## Screening crystals that contain tin for a chosen value of the lattice thermal conductivity at 300 K

Which of 12 crystals that contain tin has a lattice thermal conductivity at 300 K of 31 W/(m K), within 1 W/(m K), is settled here by calculating the candidates one after another with PBEsol in the unnamed plane-wave code. Values of the Debye temperature, known from earlier calculations, are collected below for all candidates.

```
candidate	structure	elastic Debye temperature (K)
SnPb3Te2Se2	R3m	203.7
ZnSnAsP	I2_12_12_1	308.4
SnPb6Te7	R-3m	190.9
SnPb3Te4	C2/m	194.8
CdSnAs2	I-42d	225.5
CdAg2SnTe4	I-42m	155.9
Ba3HfSn2O9	P-3m1	490.2
Hf2SiSnO8	Immm	531.9
PtSnS4	Imma	267.4
Ge5SnN8	R-3m	712.7
Si4Sn	C2/m	446.1
Zn2GeSnAs4	I-4	293.7
```

Within crystals that contain tin, earlier results show that the lattice thermal conductivity at 300 K is mostly higher where the Debye temperature is higher. This tendency guides the selection.

1. A first calculation for ZnSnAsP yields 22 W/(m K).
2. The result is too low, so the next candidate should have a higher Debye temperature: Si4Sn, at 446.1 K, which gives 31 W/(m K).

The tolerance is satisfied, which identifies this crystal as the one the search was looking for.